To find a volume per atom of 11.27 Å³ within 0.30 Å³ among 9 crystals of space group I4/mcm, candidates are calculated one at a time with PET-OMat-S in UPET 0.3.1. Each candidate's mean atomic mass, already known, is listed in the table.

| candidate | mean atomic mass (u) |
|---|---|
| Sc2Co | 50 |
| BaZrO3 | 55 |
| Nb5Ge3 | 85 |
| Hf2Al | 128 |
| RuSn2 | 113 |
| SrZrO3 | 45 |
| Fe5SnB2 | 52 |
| LaAlO3 | 43 |
| AlTlF4 | 51 |

Among crystals of space group I4/mcm, a higher mean atomic mass has mostly gone with a larger volume per atom in earlier results. The choice is guided by this. We start with Nb5Ge3, whose volume per atom comes out as 17.01 Å³. A lower mean atomic mass should lower the result, so LaAlO3 (43 u) is calculated next, giving 11.13 Å³. The search therefore ends here, with this crystal as the one sought.